# Finding the strain along [1-100] under uniaxial stress at which Co2Ir (P3m1) has a desired volume per atom

This study addressed the strain along [1-100] under uniaxial stress required for a volume per atom of 12.39 Å³ in Co2Ir (P3m1), within 0.01 Å³. The volume per atom was calculated with PBE using VASP 6.6.1. Only the settings -1, -0.5, 0, +0.5 and +1 % were available for the calculations.

The search began at -1 %, which gave 12.34 Å³. The result was too low, so the next setting was taken on the side indicated by the relation that stretching a crystal usually gives it more volume. -0.5 % was then calculated, giving 12.37 Å³. A straight line through the last two runs reached the target at about -0.17 %. The nearest available setting, 0 %, gave 12.40 Å³. The result was accordingly accepted as matching the target of 12.39 Å³, and the search was stopped.